# Searching crystals of four elements for a target minimum direct gap

This page follows a search among 16 crystals of four elements for a minimum direct gap of 7.720 eV, within 0.200 eV. Each candidate gets its own HSE06@PBE calculation in GPAW. The crystal structures used here are relaxed beforehand with r2SCAN. Below, each candidate comes with its known mean atomic mass.

```
candidate              mean atomic mass (u)
LiBiTeO6 (Imma)                       48.83
Zn2CdHg2S5 (Imm2)                     80.47
Li2TaNbO6 (Fm-3m)                     38.37
MgCd2HgTe4 (Cm)                      120.01
GaH3NF3 (Aem2)                        17.97
SiGeSnO6 (Cc)                         35.05
Mg3CdTe2S2 (Cmm2)                     63.08
RbAuH2S2 (Pm)                         58.10
ZrHfPb2O6 (Pmm2)                      78.01
BaHf2SnO6 (Pmm2)                      70.90
CaHf2PbO6 (I-42m)                     70.03
Ba3CaTa2O9 (P6_3/mmc)                 63.86
LaTa2AlO8 (C2)                        54.65
SrCaC2O6 (Pmc2_1)                     24.77
La2AlBiO6 (P-6m2)                     60.98
Cd3Pb3SeS5 (P3m1)                     99.84
```

For crystals of four elements, earlier results link a higher mean atomic mass to a smaller minimum direct gap in most cases, and we pick candidates accordingly.

Our first calculation, for RbAuH2S2, yields 2.261 eV.

Too low, so we pick GaH3NF3, with a lower mean atomic mass of 17.97 u, and get 7.640 eV.

That makes this crystal the one we want, and we stop here.